### Determination of the pressure at which Ti2TaNbCo8 (R3m) attains a target mean nearest-neighbour distance

It was to be determined at which pressure the mean nearest-neighbour distance of Ti2TaNbCo8 (R3m) comes to 2.4196 Å within 0.0010 Å. Calculations were performed with GPAW at the PBEsol level. For this search, computations are limited to the settings 0, 2.5, 5 and 7.5 GPa.

A first calculation was made at 0 GPa, yielding 2.4398 Å. A value that is too high has been obtained up to this point. Since pressure usually brings the atoms closer together, the setting 5 GPa is selected next, and the result is 2.4259 Å.

A straight line through the last two runs reaches the target at about 7.3 GPa. The nearest available setting, 7.5 GPa, was used next and gave 2.4193 Å. The tolerance is met, and the search is concluded with three runs in total.